# Finding the strain along [100] under uniaxial stress that gives LiGaS2 (P2_1) a set volume per atom

Using PET-OMAD-S in UPET 0.3.1, we searched for the strain along [100] under uniaxial stress giving a volume per atom of 20.02 Å³ for LiGaS2 (P2_1), to within 0.01 Å³. Only the settings 0, +1.2, +2.4 and +3.6 % were accessible to the calculations.

Starting at 0 %, we obtained 19.92 Å³.
The result so far was too low. It is known that stretching a crystal usually gives it more volume, so +2.4 % was chosen next and gave 20.11 Å³.
A straight line through the last two runs reached the target at about +1.3 %. The nearest available setting was +1.2 %, which gave 20.02 Å³.
That result lay close enough to the target of 20.02 Å³, so no further runs were made.